## ZrC (NiAs type): finding the pressure that gives the wanted lattice parameter a

To find the pressure at which the lattice parameter a of ZrC (NiAs type) comes to 3.3459 Å, give or take 0.0030 Å, I did a series of PBE runs in GPAW 26.7.0. I have 0, 5, 10 and 15 GPa to choose from when setting up runs, and nothing in between.

First run: 0 GPa, result 3.3702 Å. The result so far is too high. Since pressure usually shortens the lattice parameters, I moved to 5 GPa, which gives 3.3471 Å. This lies within the tolerance, which ends the search after two runs.